Selecting one of the crystals that contain ruthenium by degree of spin polarisation near the Fermi level

The aim is to find which of 14 crystals that contain ruthenium has a degree of spin polarisation near the Fermi level of 74 %, to within 3 %. The degree of spin polarisation near the Fermi level is calculated for one candidate at a time with LAK in VASP. The geometries used here are not relaxed with the same method as the properties. They come from an earlier relaxation with PBEsol. The table below lists the known mean atomic mass of each candidate.

```
candidate                  mean atomic mass (u)
Co2Ru2Si3Ge (Pm)                             60
Ru6GeSn (R-3m)                              100
La2AlRuO6 (P4/mmm)                           50
AgRu (Cmmm)                                 104
AlCo2Ru (Heusler)                            61
Co3Ni2Ru3 (Pmm2)                             75
Co2NiRu (P4/mmm)                             69
SrRuO3 (cubic perovskite)                    47
Co2NiRu (P3m1)                               69
PrRu3B2 (P6/mmm)                             78
AlRuBi2O6 (R-3)                              64
NbRuO4 (Cmmm)                                43
Hf2VRu2N5 (I4/mmm)                           68
SrCaRu2O6 (I-42m)                            43
```

Earlier results for crystals that contain ruthenium show that those with a higher mean atomic mass mostly have a lower degree of spin polarisation near the Fermi level, and this guides the choice of candidates.

AlCo2Ru is taken first, and its degree of spin polarisation near the Fermi level is 52 %. The result lies below the target. The next choice, SrRuO3, has a lower mean atomic mass of 47 u and gives 66 %. This is too low, so a crystal with a lower mean atomic mass comes next: NbRuO4, whose mean atomic mass is 43 u. It gives 73 %. This is the crystal that was sought, and the search ends here.